## The density as a selection criterion for crystals that contain nitrogen

Which of 9 crystals that contain nitrogen has a density of 4.89 g/cm³, within 0.20 g/cm³? The density is calculated for one candidate at a time with PET-OMat-S in UPET.

Known values of the mean atomic mass for the candidates are as follows.

```
candidate    structure  mean atomic mass (u)
Sc2Ga2InN5        R-3m                    41
In4Sb3N           P3m1                   105
ZrHfCr4N6         P3m1                    47
HfMoN2             P-6                    76
TaMo2CN2            Cm                    69
Ti2N          I4_1/amd                    37
In4B4AsP3N4       P3m1                    45
Fe8CN            Fm-3m                    47
Ti2N             P-31m                    37
```

For crystals that contain nitrogen, earlier results suggest that the mean atomic mass and the density mostly rise together. Candidates with a higher mean atomic mass are therefore expected to have a higher density.

We start with Sc2Ga2InN5. Its density comes out as 6.17 g/cm³. The value is too high. We move to a lower mean atomic mass and take Ti2N (I4_1/amd) (37 u), which gives 4.75 g/cm³. This value satisfies the tolerance, and the search among the crystals stops with this one.